We look among 9 crystals of space group P1 for one whose band gap is 0.44 eV, to within 0.10 eV. Each candidate is calculated separately with PBEsol in the unnamed code. Here is the mean nearest-neighbour distance of each candidate, known from earlier calculations:

```
candidate      mean nearest-neighbour distance (Å)
Al2GaSbAsP                                   2.429
TaNbTeSe7                                    2.607
Y2TaNbO8                                     2.026
Sr4Ca2Li3Pt3                                 2.797
Si3SnO8                                      1.650
Al4Ga2Sb3AsP2                                2.445
AlGaIn4As4P2                                 2.457
SiGe3N4O2                                    1.735
Si3GeAs4SeO                                  2.139
```

Earlier results for crystals of space group P1 show that those with a larger mean nearest-neighbour distance mostly have a smaller band gap. That guides the choice here. The first run, for SiGe3N4O2, gives 3.23 eV. Too high. So next a crystal with a larger mean nearest-neighbour distance: AlGaIn4As4P2, whose mean nearest-neighbour distance is 2.457 Å. It gives 0.35 eV. This is the crystal that was sought, with a value matching 0.44 eV.